Target: a volume per atom of 16.0 Å³ for TiMo3 (R-3m), within 0.1 Å³, to be reached by adjusting the biaxial strain in the (11-20) plane. Runs use EAM in LAMMPS. Runs are possible only at -3, -1.5, 0, +1.5 and +3 %.

Run one is at −1.5 % and gives 15.7 Å³. Stretching a crystal usually gives it more volume. With the current value too low, that points to +1.5 %, which gives 16.3 Å³.

A straight line through the last two runs reaches the target at about 0.0 %. The nearest available setting is 0 %, which gives 16.0 Å³. This is within the tolerance, so the search ends.